### Screening crystals that contain oxygen for a target minimum direct gap

Among 17 crystals that contain oxygen, I am looking for one with a minimum direct gap of 5.356 eV, within 0.200 eV. I calculate the minimum direct gap one candidate at a time with PBE+D3 in SIESTA. The starting point was a set of structures relaxed earlier with PBEsol. For every candidate I already have the mean atomic mass, given in this table.

| candidate | mean atomic mass (u) |
|---|---|
| Mg5ZnO6 (C2/m) | 24 |
| Al2SiO5 (Pnma) | 20 |
| AlInO3 (P6_3/mmc) | 38 |
| SiO2 (P4_32_12) | 20 |
| Mg2ZnCdO4 (P-4m2) | 36 |
| La2ZnO4 (I4/mmm) | 58 |
| GaCuO2 (Pna2_1) | 41 |
| Sr2Ca2Bi2O (Imm2) | 98 |
| MgZn5O6 (P3m1) | 37 |
| LaBO3 (Pnma) | 40 |
| AlGa3O6 (R3) | 33 |
| KSbO3 (R-3) | 42 |
| SiO2 (Cc) | 20 |
| LaLuO3 (P2_1/m) | 72 |
| SiGeO4 (P-42_1m) | 27 |
| AlInO3 (R3c) | 38 |
| SiO2 (P4_12_12) | 20 |

Earlier results for crystals that contain oxygen show that those with a higher mean atomic mass mostly have a smaller minimum direct gap, and I used this to guide my choice. The first candidate is LaBO3, with a minimum direct gap of 4.828 eV. Since the result is too low, I moved to AlGa3O6, whose mean atomic mass is lower at 33 u. The result is 3.477 eV. The result for AlGa3O6 moved away from the target, against the rule of thumb, so the mean atomic mass is not all that counts. I continue the search. Since the result is too low, I moved to Al2SiO5, whose mean atomic mass is lower at 20 u. The result is 5.247 eV. The calculation for Al2SiO5 gives 5.247 eV, which meets the target. I needed three runs.